In this section I look among 12 crystals of the NiAs type for one whose Fermi velocity is 1.940 ×10⁵ m/s, to within 0.200 ×10⁵ m/s. Each candidate was calculated in turn with PBEsol, using VASP. The geometries come from an earlier relaxation with PBE. For each candidate the mean atomic mass is already known. It is listed in the following table.

| candidate | mean atomic mass (u) |
|---|---|
| HfSi | 103.3 |
| NiS | 45.4 |
| FeSi | 42.0 |
| CoO | 37.5 |
| FeO | 35.9 |
| HfN | 96.2 |
| MnTe | 91.3 |
| FeGe | 64.2 |
| CrTe | 89.8 |
| FeSb | 88.8 |
| LiAg | 57.4 |
| IrSn | 155.5 |

For crystals of the NiAs type, previous results indicate that the Fermi velocity is mostly higher when the mean atomic mass is higher. This tells me which candidate to take next.

For HfSi, the first candidate, I obtain 4.594 ×10⁵ m/s. Since the value exceeds the target, the next candidate should have a lower mean atomic mass. I chose FeGe (64.2 u) and obtained 3.054 ×10⁵ m/s. On a linear estimate, the target corresponds to a mean atomic mass of about 35.9 u. Among the candidates not yet tried, FeO is closest with 35.9 u. Its result is 1.804 ×10⁵ m/s. With this, I have found the crystal sought. The search took three runs.